**Finding the biaxial strain in the (0001) plane at which CaMg2Sb2 (P-3m1) reaches a target mean nearest-neighbour distance**

At which biaxial strain in the (0001) plane does the mean nearest-neighbour distance of CaMg2Sb2 (P-3m1) come to 2.862 Å, within 0.001 Å? This was determined from PET-OMAD-S+D3(BJ) calculations in UPET. Only the settings -0.5, 0, +0.5 and +1 % are accessible in the present set of runs.

We started at +1 %, which gives 2.888 Å. At this stage the result was too high. It is known that stretching a crystal usually moves its atoms apart, so +0.5 % was chosen next, giving 2.879 Å. A straight line through the last two runs reaches the target at about −0.44 %. The nearest available setting, −0.5 %, gives 2.862 Å. This lies within the tolerance, and the search for 2.862 Å ended after three runs.